**The strain along [110] under uniaxial stress required for a target electronic permittivity in BaTiO3 (P4mm)**

We sought the strain along [110] under uniaxial stress at which the electronic permittivity of BaTiO3 (P4mm) reaches 6.06 within 0.01, using PBEsol calculations in VASP 6.6.1. Calculations are available only at the following settings: -2.4, -1.2, 0, +1.2 and +2.4 %.

The first run, at 0 %, gives 6.20. The result is too high. Because one run does not reveal the trend, a further calculation at -2.4 % was carried out, giving 6.06. This agrees with the target of 6.06 within the tolerance, and the search ends after two runs.